# Screening of films that contain phosphorus with respect to ionisation energy

Which of 15 films that contain phosphorus has an ionisation energy of 5.075 eV, within 0.050 eV, was determined by calculating the ionisation energy of the candidates one by one with WC in GPAW. The crystal structures had been relaxed beforehand with PBEsol.

Below, the band gap known from earlier calculations is tabulated for each of the candidates.

```
candidate        crystal structure                     film  band gap (eV)
Na3PS4(001)                      –   14 Å, S at the surface          2.372
AlBPN(11-20)                   R3m                    9.5 Å          0.963
GaInAsP(010)                    Pm                   18.3 Å          0.912
AlGaInP3(010)                   Cm                    7.9 Å          1.330
Li3AgPCl(11-20)                R3m                   10.6 Å          1.483
Al2GaP3(100)                  Imm2                    7.7 Å          1.259
B3AsP2(110)                      –  10 Å, As at the surface          0.432
B3P2N(110)                       –   10 Å, N at the surface          0.664
In3SbAsP(010)                 Imm2                   10.9 Å          0.546
AlGaPN(010)                     Cm                    3.5 Å          2.939
GaIn2As2P(010)                  Cm                    6.2 Å          0.417
Al2Ga3AsP4(010)                 Cm                    3.9 Å          1.880
Ga4AsPN2(11-20)                  –    7 Å, P at the surface          0.652
Al2SbP(11-20)                  R3m                   10.3 Å          0.370
Ga3As2P(100)                Pmn2_1                    5.9 Å          0.225
```

Candidates were selected with the help of earlier results for films that contain phosphorus, which show that a larger band gap mostly coincides with a higher ionisation energy. The search was started with Al2Ga3AsP4(010), giving 5.692 eV. Since the value exceeded the target, B3P2N(110), with a smaller band gap of 0.664 eV, was calculated next, yielding 4.910 eV. A straight line through the last two results put the target at a band gap of about 0.921 eV. Of the candidates left, GaInAsP(010) came nearest, at 0.912 eV, and gave 5.015 eV. According to a linear estimate, the target corresponded to a band gap of about 1.054 eV. The next candidate was AlBPN(11-20) (0.963 eV), which gave 5.056 eV. With this value, the crystal sought was found, and no further candidates were examined.